Thickness of a film with (010) faces needed for a chosen mean nearest-neighbour distance in NiCu5 (C2/m)

This search uses SevenNet-0 in SevenNet 0.13.0 to find out at which thickness of a film with (010) faces the mean nearest-neighbour distance of NiCu5 (C2/m) comes to 2.481 Å, within 0.002 Å. For this, the options are 3.8, 7.5, 11.3 and 15.1 Å, with nothing outside that list.

First up is 11.3 Å, giving 2.489 Å.

That is above the target, and a single run does not show which way to move, so a second run is made at 7.5 Å. It gives 2.480 Å.

This result is within tolerance, and the search is done.